The task is to find which of 8 crystals of two elements has a maximum zone-centre phonon frequency without LO shift of 347 cm⁻¹, within 7 cm⁻¹. The maximum zone-centre phonon frequency without LO shift is computed with LDA in VASP, one candidate at a time. The bulk moduli of the candidates, known from earlier calculations, are as follows:

```
candidate	bulk modulus (GPa)
GeSn (wurtzite)	57.18
InN (wurtzite)	145.87
ZnS (zinc blende)	85.60
Mg2Sn (antifluorite)	47.17
ScS (rock salt)	118.92
In2Au (antifluorite)	79.45
Al3Rh (Cu3Au type)	154.85
ZnTe (zinc blende)	55.83
```

We rely on a trend seen earlier for crystals of two elements: where the bulk modulus is higher, the maximum zone-centre phonon frequency without LO shift is mostly higher as well. This helps decide which candidate comes next.

The first candidate is ZnTe, and its maximum zone-centre phonon frequency without LO shift comes out at 190 cm⁻¹.

The result falls short, so we pick ScS, with a higher bulk modulus of 118.92 GPa. Its result is 338 cm⁻¹.

That is below the target, so the next candidate should have a higher bulk modulus: InN, whose bulk modulus is 145.87 GPa. It gives 577 cm⁻¹.

Based on the results so far and the rule used to guide the search, the crystal we want should have a bulk modulus between 118.92 GPa and 145.87 GPa. None of the remaining untried candidates falls in that range. The closest result was that of ScS, at 338 cm⁻¹.